Among 11 films with (11-20) faces, the search is for one with an ionisation energy of 5.91 eV within 0.09 eV, using r2SCAN+D4 calculations in the unnamed code, one candidate at a time. For each candidate, the mean nearest-neighbour distance is already known from earlier calculations:

```
candidate              crystal structure                     film  mean nearest-neighbour distance (Å)
Cd2PCl(11-20)                        R3m                    6.5 Å                                 2.46
ZnHgO2(11-20)                       P3m1                    5.1 Å                                 1.90
MgCdS2(11-20)                       P3m1                    4.0 Å                                 2.39
CaCu2S2(11-20)                     P-3m1                   11.5 Å                                 2.39
In5Sb2P3(11-20)                      R3m                    4.3 Å                                 2.58
Li4CuAgSb2(11-20)                    R3m                    9.2 Å                                 2.63
In3P2N(11-20)                       P3m1                    3.9 Å                                 2.28
Ga5In10Sb4As11(11-20)                  –  11 Å, Sb at the surface                                 2.56
AlN(11-20)                      wurtzite                    4.7 Å                                 1.82
GaAlAs2(11-20)                      P3m1                    8.0 Å                                 2.42
LaAlO3(11-20)                       R-3c                    5.4 Å                                 1.94
```

Among films with (11-20) faces, a larger mean nearest-neighbour distance has mostly gone with a lower ionisation energy in earlier results. The choice of candidates follows this trend. Starting with In3P2N(11-20), the calculation gives 5.66 eV. Too low. Next comes LaAlO3(11-20), whose mean nearest-neighbour distance is smaller, at 1.94 Å, and its result is 5.93 eV. Here the search stops, since this crystal meets the target within the tolerance.